We look for a maximum zone-centre phonon frequency without LO shift of 250.9 cm⁻¹, within 20.0 cm⁻¹, among 13 crystals of space group R-3m. One crystal is calculated at a time. The method is PET-OMat-S, and the program is UPET.

Earlier calculations give the bulk modulus for every candidate. They are listed here.

```
candidate   bulk modulus (GPa)
Sc2AlInN4                195.1
TiW4                     251.8
TaCr4C5                  227.1
Ni4Rh                    209.2
Sc3N2                    114.9
Hf5SiN8                  207.5
Ti2NbAlRu4               211.0
MgSnN2                   149.0
Fe6CuSn4                  90.8
TiTaSi2                  127.1
Ag2PSe                    90.0
SnPbSe2                   46.0
HfVGe2                   130.7
```

For crystals of space group R-3m, earlier data link bulk modulus and maximum zone-centre phonon frequency without LO shift. A higher bulk modulus mostly comes with a higher maximum zone-centre phonon frequency without LO shift. The search follows this link. For Hf5SiN8, the first candidate, the maximum zone-centre phonon frequency without LO shift is 818.3 cm⁻¹. This lies above the target. Next is Ag2PSe, whose bulk modulus is lower, at 90.0 GPa. Its result is 207.6 cm⁻¹. By a straight line through the last two results, the target lies near a bulk modulus of 98.3 GPa. The next candidate is Fe6CuSn4, with 90.8 GPa. It gives 246.2 cm⁻¹. This crystal reaches 250.9 cm⁻¹ within the tolerance. The search stops here.